## Setting the mean nearest-neighbour distance of TiO2 (I4_1/amd) by variation of biaxial strain in the (001) plane

For TiO2 (I4_1/amd), the biaxial strain in the (001) plane is sought at which the mean nearest-neighbour distance equals 1.966 Å to within 0.002 Å. The mean nearest-neighbour distance is calculated with PBE using VASP 6.6.1. Only the settings -1.2, 0, +1.2 and +2.4 % were available for the calculations.

Starting at 0 %, the calculation yielded 1.948 Å. Given that stretching a crystal usually moves its atoms apart, a value that is too low indicates on which side the next setting should lie. Accordingly, +2.4 % was chosen and gave 1.978 Å. A linear estimate from the last two results places the target near +1.4 %. The run at +1.2 %, the closest setting available, gave 1.965 Å. The result agrees with the target of 1.966 Å within the tolerance, so no further runs are needed. The search took three runs.